Problem: find a crystal among 10 crystals of space group P4/mmm with a Fermi velocity of 8.321 ×10⁵ m/s, within 0.300 ×10⁵ m/s. Method: calculate the Fermi velocity with PBEsol in GPAW, candidate by candidate. The table below lists the volume per atom of every candidate, taken from earlier calculations.

```
candidate  volume per atom (Å³)
CdCuO2                   11.230
Nb2RuMo                  15.842
HgPbBi2                  28.489
AlCuAg2                  14.893
TiInRu2                  15.140
AlGaRu2                  13.334
ZnTlPt2                  16.261
Tl2PBr                   24.809
TiCuRu2                  13.333
ScAlAs2                  19.286
```

The choice is guided by earlier results for crystals of space group P4/mmm, in which a larger volume per atom mostly comes with a higher Fermi velocity.

The first candidate is CdCuO2, with a Fermi velocity of 3.553 ×10⁵ m/s. The value falls short of the target, which points to a crystal with a larger volume per atom. ScAlAs2 has 19.286 Å³, and its calculation gives 5.901 ×10⁵ m/s. The linear estimate from the last two results is a volume per atom of about 27.589 Å³. Of the crystals left, HgPbBi2, at 28.489 Å³, is nearest, and it gives 9.798 ×10⁵ m/s. A straight line through the last two results puts the target at a volume per atom of about 25.001 Å³. Among the remaining candidates, Tl2PBr comes nearest, with 24.809 Å³, and gives 6.570 ×10⁵ m/s. The search therefore ends without a match. Taken together, the results so far and the rule that guided the search place the volume per atom of the wanted crystal between 24.809 Å³ and 28.489 Å³, yet none of the untried candidates falls in that range. The nearest value came from HgPbBi2, at 9.798 ×10⁵ m/s. This conclusion rests on four runs.